Using GPAW with GLLB-SC, we looked for the biaxial strain in the (100) plane at which Zn2GaCuTe4 (I-42m) attains a band gap of 1.363 eV, accepting results within 0.007 eV. Structural relaxation was carried out separately, with HSE06, ahead of these calculations. Runs are available at -1.6, -0.8, 0, +0.8 and +1.6 % and at no other settings.

Beginning at 0 %, we find 1.339 eV. This is too low, and a single run does not tell us which way to go, so we made a second run at +0.8 %. It gives 1.282 eV. That step moved away from the target, so we turned around and tried -0.8 %, which yields 1.359 eV. At -0.8 % we obtain 1.359 eV, close enough to 1.363 eV, and the search ends after three runs.

All of the runs described above are summarised in the following table, in chronological order.

```
strain (%)  band gap (eV)
0                   1.339
0.8                 1.282
-0.8                1.359
```